Here there are 14 crystals of space group I-4m2, and the goal is the one whose formation energy comes to −2.371 eV/atom, within 0.100 eV/atom. Each candidate is calculated separately with AM05, using SIESTA. For every candidate the mean atomic mass is already known, and here it is:

| candidate | mean atomic mass (u) |
|---|---|
| Ga5AsP4 | 55 |
| LuScP2O8 | 34 |
| NbGaO4 | 38 |
| Hf4CN | 123 |
| CuAg2Sn | 99 |
| Sc2AlInN4 | 36 |
| InCuAg2 | 99 |
| Ag2PdPbO4 | 74 |
| Ga5AsN4 | 48 |
| Ga5Sb4As | 91 |
| Si2Ge3Sn | 65 |
| GaIn4As4P | 86 |
| Cd5TeS4 | 82 |
| ZnHg4Te5 | 151 |

For crystals of space group I-4m2, earlier results show that the mean atomic mass and the formation energy mostly rise together, with a higher mean atomic mass going along with a higher formation energy, and that guides the search.

1. We start with Ga5Sb4As, and its formation energy comes out as −0.165 eV/atom.
2. The value lies above the target. A crystal with a lower mean atomic mass should help, so LuScP2O8 (34 u) is next, giving −3.065 eV/atom.
3. Drawing a straight line through the last two points, the target should sit near a mean atomic mass of 48 u. The closest remaining candidate is Ga5AsN4, at 48 u, which gives −0.401 eV/atom.
4. The linear estimate from the last two results is a mean atomic mass of about 38 u. Of those left, NbGaO4 is nearest, with 38 u, and it comes out at −2.353 eV/atom.

That settles it: this crystal is the one we were looking for.